For Nb3Al (Pm-3n), the mean nearest-neighbour distance depends on the biaxial strain in the (001) plane. The aim is a mean nearest-neighbour distance of 2.6467 Å, within 0.0040 Å. We calculate it with PBEsol in GPAW. The choice of setting is limited. A run can be made at -3, -2, -1 and 0 % only.

We begin at -1 %. The result is 2.6078 Å. So far the result is too low. It is known that stretching a crystal usually moves its atoms apart. The search therefore moves to 0 %. The value there is 2.6450 Å. This is within the tolerance. No further run is needed.